The band gap of crystals that contain sulfur and the choice of a candidate

The search is for a crystal among 13 crystals that contain sulfur whose band gap is 5.04 eV, within 0.10 eV. Candidates are calculated one at a time with r2SCAN0 in VASP. The crystal structures had been relaxed beforehand with PBE. The mean atomic mass of each candidate is already known and is listed below.

| candidate | mean atomic mass (u) |
|---|---|
| ZnS (P6_3mc) | 48.72 |
| TaNbCu2S6 (Pmc2_1) | 59.33 |
| HgS (P6_3mc) | 116.33 |
| Ge2CSO (Cc) | 41.07 |
| Cu2AgTeS3Cl (Cm) | 61.77 |
| Cu3TeS3Cl (R3m) | 56.23 |
| Pb8Te3Se4S (P3m1) | 149.27 |
| RbLiSO (P3m1) | 35.12 |
| SrS (rock salt) | 59.84 |
| BeS (zinc blende) | 20.54 |
| Ga2S3 (Cc) | 47.13 |
| Sc2GeSe2S2 (Imm2) | 54.94 |
| Al2Ga2Se3S3 (P1) | 52.65 |

For crystals that contain sulfur, previous results indicate that the band gap is mostly smaller where the mean atomic mass is higher. The search uses this to select candidates.

For Ge2CSO, the first candidate, the calculated band gap is 3.42 eV.

To raise the value, a crystal with a lower mean atomic mass is needed. BeS, with 20.54 u, gives 5.09 eV.

With this result the search is complete after two runs, and this crystal is the one sought.